Screening crystals of three elements by band gap

Among 12 crystals of three elements, we look for a crystal whose band gap equals 3.65 eV within 0.20 eV. Each candidate is calculated in turn with RPBE in Quantum ESPRESSO. The calculations start from structures relaxed with PBE.

The following table gives the mean atomic mass of each candidate, available before the search.

```
candidate              mean atomic mass (u)
RbAgO (I4/mmm)                           70
Ga2SbP (Pmn2_1)                          73
TiSiO4 (Cc)                              23
MnCdTe2 (R-3m)                          106
ZrHfSe4 (P4/mmm)                         98
PdPtSi (half-Heusler)                   110
AlIn3O6 (R3)                             47
W3MoO12 (Pmm2)                           52
Mn2ZnPd (P4/mmm)                         70
K3SbTe4 (R3c)                            94
MgSiO3 (C2/c)                            20
ZrTiO4 (Cmmm)                            34
```

Among crystals of three elements, a higher mean atomic mass mostly goes with a smaller band gap in earlier results. We use this trend to choose the next candidate. The search begins with MnCdTe2, which yields 0.00 eV. Being below the target, this points to a crystal with a lower mean atomic mass, and AlIn3O6, at 47 u, yields 1.70 eV. Since the result is too low, the next candidate has a lower mean atomic mass. For MgSiO3 (20 u), we obtain 4.83 eV. The straight line through the last two results meets the target at a mean atomic mass of about 30 u, so ZrTiO4, with 34 u, comes next. It gives 2.15 eV. A linear estimate from the last two points suggests a mean atomic mass near 26 u. The closest remaining candidate is TiSiO4, at 23 u, giving 3.90 eV. Search terminated without result. From the results so far and the search rule, the sought crystal should have a mean atomic mass between 23 u and 34 u. None of the untried candidates falls in this interval. Closest value obtained: 3.90 eV, for TiSiO4.